Finding the pressure that gives Al2SbP (R3m) a chosen volume per atom

At what pressure does the volume per atom of Al2SbP (R3m) come to 25.574 Å³, within 0.040 Å³? To answer this, we carried out RPBE calculations with VASP. The setting can take only the values 0, 0.5, 1 and 2 GPa, and no other values were available for the calculations.

A first run at 2 GPa gives 24.986 Å³. Our value is too low. We know that pressure lowers the volume per atom, so the next setting to try is 0.5 GPa, and it yields 25.588 Å³. With this, the target of 25.574 Å³ is met within the tolerance, and the search is finished after two runs.